### Finding a crystal with a set shear modulus among crystals that contain arsenic

The search covers 11 crystals that contain arsenic. Target: a shear modulus of 91.2 GPa, within 0.8 GPa. Each candidate is calculated in turn, with PET-OMat-S in UPET.

Each candidate has a mean nearest-neighbour distance from earlier calculations. These are listed below.

| candidate | structure | mean nearest-neighbour distance (Å) |
|---|---|---|
| B5Sb3As2 | Imm2 | 2.1540 |
| GaIn5As6 | Cm | 2.6012 |
| Al7Sb2As2P3 | R3m | 2.4614 |
| Al4Sb2AsP | P-42m | 2.5085 |
| Al2Ga2AsP3 | Fmm2 | 2.3939 |
| Mg3Hg3As2P | P-6 | 2.8004 |
| Al2InAsP2 | Imm2 | 2.4318 |
| Al5Sb4As | R3m | 2.6294 |
| LiMnAs | P4/nmm | 2.5128 |
| Al3Ga3Sb2As4 | Cm | 2.5162 |
| Sr2ZnAsP | Cmc2_1 | 2.7448 |

Among crystals that contain arsenic, a larger mean nearest-neighbour distance mostly goes with a lower shear modulus. Earlier results show this. The choice of candidate follows it. The first candidate is Al3Ga3Sb2As4. Its shear modulus comes out at 35.1 GPa. Too low. B5Sb3As2, with a smaller mean nearest-neighbour distance of 2.1540 Å, comes next. It yields 90.7 GPa. This crystal fits the requirement. No further candidates are needed.